# Finding the share of Sb replaced by As at which GeBiSbSe4 (single layer) reaches a target lattice parameter a

Find the share of Sb replaced by As at which GeBiSbSe4 (single layer) has a lattice parameter a of 4.04 Å, within 0.01 Å. The runs use SevenNet-l3i5+D3(BJ) in SevenNet. Runs are possible only at 0, 33.3, 66.7 and 100 %.

Run 1, at 33.3 %, gives 4.02 Å.

Too low. A single run does not tell the direction, so we try 0 % as well and get 4.04 Å.

This matches 4.04 Å within the tolerance, which ends the search.